**The electron affinity of Bi5SbTe8Se (single layer) as a function of strain along a shortest lattice vector under uniaxial stress**

The aim is to find, by calculation with PBE0@PBE in GPAW 26.7.0, the strain along a shortest lattice vector under uniaxial stress for which the electron affinity of Bi5SbTe8Se (single layer) equals 4.15 eV within 0.01 eV. The crystal structures had been relaxed beforehand with PBEsol. Calculations are available at -0.75, 0, +0.75 and +1.5 % and at no other settings.

Starting at +0.75 % gives a value of 4.10 eV.

With only one value, and that one below the target, the direction of the next step is not yet known. A run at +1.5 % is therefore added, giving 4.15 eV. Here the result agrees with the target of 4.15 eV to within the tolerance, and the search closes after two runs.